Screening films that contain zinc by electron affinity

One candidate at a time, calculations with PBEsol in VASP 6.6.1 determine the electron affinity until one of 9 films that contain zinc gives 4.08 eV within 0.04 eV. The crystal structures come from an earlier relaxation with a different method, PBE. Earlier calculations give the band gap of each candidate, as the following table lists.

| candidate | crystal structure | film | band gap (eV) |
|---|---|---|---|
| ZnBeO2(110) | I-42d | 9.1 Å | 2.6 |
| ZnGeN2(010) | Pna2_1 | 9.7 Å | 1.5 |
| ZnHg4Se5(11-20) | R3m | 8.7 Å | 0.7 |
| ZnCdO2(11-20) | R3m | 6.9 Å | 0.9 |
| ZnSO4(100) | I-4 | 10.0 Å | 4.2 |
| ZnCd2S3(11-20) | P3m1 | 6.1 Å | 1.9 |
| CdZnS2(11-20) | R3m | 6.0 Å | 2.0 |
| Zn5TeS4(100) | I-4m2 | 7.9 Å | 1.3 |
| ZnTe(11-20) | wurtzite | 6.5 Å | 2.0 |

In earlier results for films that contain zinc, the electron affinity is mostly smaller when the band gap is larger. The candidates are chosen with this in mind. The search starts with ZnHg4Se5(11-20), whose electron affinity comes out at 4.78 eV. Since the value lies above the target, the search picks CdZnS2(11-20), whose band gap of 2.0 eV is larger. It gives 4.02 eV. A straight line through the last two results reaches the target at a band gap near 1.9 eV. Nearest among those left is ZnCd2S3(11-20) (1.9 eV), with a result of 4.10 eV. The crystal therefore fits the target, which ends the search.